At which biaxial strain in the (010) plane does the strain normal to the plane of Si3GeSn4 (Pmm2) reach 1.61 %, within 0.10 %? You answer this with PET-OMat-S calculations in UPET. Only the settings -2.4, -1.2, +1.2 and +2.4 % are available for runs.

A first calculation at +2.4 % gives −1.12 %.

The current value is too low. From physics we know that a crystal that is stretched in a plane usually gets thinner across it, so −1.2 % is the sensible next choice. It yields 0.73 %.

A straight line through the last two runs reaches the target at about −2.9 %. The nearest available setting is −2.4 %, which gives 1.58 %.

At −2.4 % the result, 1.58 %, lies within the tolerance. This takes three runs in total.